**Identification of a crystal with the required ionisation energy among films that contain phosphorus**

Which of 14 films that contain phosphorus has an ionisation energy of 5.64 eV, within 0.09 eV? Candidates are calculated one after another with HSE06@PBE in GPAW. Relaxation of the crystal structures had been carried out with PBE in advance.

From previous calculations, the band gap is available for each candidate. These values are given below.

<table>
<tr><th>candidate</th><th>crystal structure</th><th>film</th><th>band gap (eV)</th></tr>
<tr><td>GaPSe4(100)</td><td>I-4</td><td>6.0 Å</td><td>2.48</td></tr>
<tr><td>BaZnPF(100)</td><td>P4/nmm</td><td>6.3 Å</td><td>1.53</td></tr>
<tr><td>AlGa2As2P(010)</td><td>Imm2</td><td>18.0 Å</td><td>1.57</td></tr>
<tr><td>Al2GaP3(010)</td><td>Cc</td><td>5.8 Å</td><td>1.10</td></tr>
<tr><td>AlGa4P5(010)</td><td>Imm2</td><td>9.7 Å</td><td>1.66</td></tr>
<tr><td>Al3B2P5(100)</td><td>Imm2</td><td>3.6 Å</td><td>2.18</td></tr>
<tr><td>Ga6As5P(010)</td><td>Cm</td><td>6.1 Å</td><td>0.97</td></tr>
<tr><td>Ga4InP5(100)</td><td>Imm2</td><td>5.9 Å</td><td>1.19</td></tr>
<tr><td>InP(11-20)</td><td>wurtzite</td><td>8.4 Å</td><td>2.04</td></tr>
<tr><td>K3P(0001)</td><td>P6_3/mmc</td><td>10.1 Å</td><td>0.80</td></tr>
<tr><td>AlGaTlP3(010)</td><td>Imm2</td><td>4.0 Å</td><td>2.08</td></tr>
<tr><td>AlGa2SbP2(100)</td><td>I-4m2</td><td>8.1 Å</td><td>1.29</td></tr>
<tr><td>Ba3ZnP2S(110)</td><td>P4/mmm</td><td>13.2 Å</td><td>1.09</td></tr>
<tr><td>GaBPN(11-20)</td><td>R3m</td><td>9.6 Å</td><td>1.77</td></tr>
</table>

Among films that contain phosphorus, a larger band gap has mostly been found together with a higher ionisation energy in earlier calculations, and the search is guided accordingly. The first candidate is Al3B2P5(100), with an ionisation energy of 6.10 eV. Too high. A smaller band gap is chosen next, that of InP(11-20) (2.04 eV), which yields 5.77 eV. Since the value is too high, GaBPN(11-20) is calculated next for its smaller band gap of 1.77 eV. The result is 5.59 eV. A value of 5.59 eV is obtained for GaBPN(11-20), meeting the target of 5.64 eV. Three runs were needed in total.